Among 10 crystals of space group P-3m1, we looked for one with a shear modulus of 38.11 GPa, within 4.00 GPa. The shear modulus was calculated with SevenNet-0 in SevenNet 0.13.0, candidate by candidate.

Earlier work had computed the volume per atom for all candidates. The values follow.

| candidate | volume per atom (Å³) |
|---|---|
| GaCu6Sn | 13.549 |
| HfMoN2 | 10.868 |
| ScGaAu2O4 | 13.413 |
| CrMoC2 | 9.684 |
| Mg2SnSe3 | 23.418 |
| Ti4Ga2CN | 13.493 |
| Hf6C5N | 12.421 |
| SnPb2S3 | 26.392 |
| TaNb2C3 | 11.382 |
| IrRu6 | 14.081 |

Earlier results for crystals of space group P-3m1 showed a pattern. Those with a larger volume per atom mostly had a lower shear modulus. This guided the choice.

A first calculation on HfMoN2 gave a shear modulus of 72.44 GPa. That was too high. So a crystal with a larger volume per atom came next: IrRu6, with 14.081 Å³. It gave 27.95 GPa. A straight line through the last two results put the target at a volume per atom of about 13.347 Å³. Of the crystals left, ScGaAu2O4 came nearest, with 13.413 Å³. It gave 37.07 GPa. This was the one. It met the target of 38.11 GPa, and the search ended after three runs.